At which pressure does the lattice parameter b of HgH3CSO3 (C2/c) reach 8.33 Å, within 0.06 Å? We answer this with calculations using r2SCAN+D3(BJ) in the unnamed code. We can only run the calculations at the following settings: 0, 1.5, 3, 4.5 and 6 GPa. Values in between are not available.

We start at 0 GPa and get 8.46 Å.

The current result is too high. We can use what we know, namely that pressure usually shortens the lattice parameters, to pick 3 GPa as the next setting. It gives 7.99 Å.

With a straight line through the two latest results, we expect the target near 0.8 GPa. The nearest setting we have is 1.5 GPa, and there we get 8.18 Å.

The settings 0 GPa and 1.5 GPa are neighbours, and the target of 8.33 Å lies between their results, but neither result is within the tolerance. The closest is 0 GPa, with 8.46 Å. A straight line between the two results reaches the target at about 0.7 GPa.